## Screening crystals of space group C2 for a target minimum direct gap

This section searches 11 crystals of space group C2 for one with a minimum direct gap of 1.121 eV, within 0.100 eV, calculating one candidate at a time with PBEsol in VASP. Known values of mean nearest-neighbour distance, from earlier calculations, are collected in the table below for all candidates.

```
candidate    mean nearest-neighbour distance (Å)
Li4SiCS6                                   2.068
HfSnSe2S2                                  2.435
SnC2O6                                     1.446
Al2CdTe2Se2                                2.513
Ge3CO8                                     1.606
BiSbSe3                                    2.717
Al4N3F3                                    1.873
Na6HS2Cl                                   2.471
Sc4N3F3                                    2.067
Cd2Sn2AsP3                                 2.540
Zn2BeHgTe4                                 2.591
```

In earlier results for crystals of space group C2, those with a larger mean nearest-neighbour distance were mostly the ones with a smaller minimum direct gap. This is used to pick the next candidate.

First comes Ge3CO8, whose minimum direct gap comes out as 3.406 eV. This is too high, so a crystal with a larger mean nearest-neighbour distance comes next: HfSnSe2S2, whose mean nearest-neighbour distance is 2.435 Å. It gives 1.091 eV. Since the result falls within the tolerance of the target, this crystal is the answer and the search ends.